I wanted to find the strain along [1-100] under uniaxial stress at which Mo4Te7Se (P3m1) has a transverse strain of 0.091 %, give or take 0.020 %, and used rev-vdW-DF2 in Quantum ESPRESSO to get there. For this I'm restricted to runs at -1, -0.5, +0.5 and +1 %.

First I tried +0.5 %. That gives -0.113 %. The result so far is too low, and a crystal that is stretched in one direction usually shrinks across it. That points to -0.5 %, and the run there gave 0.096 %. That falls inside the tolerance, and the search took two runs in total.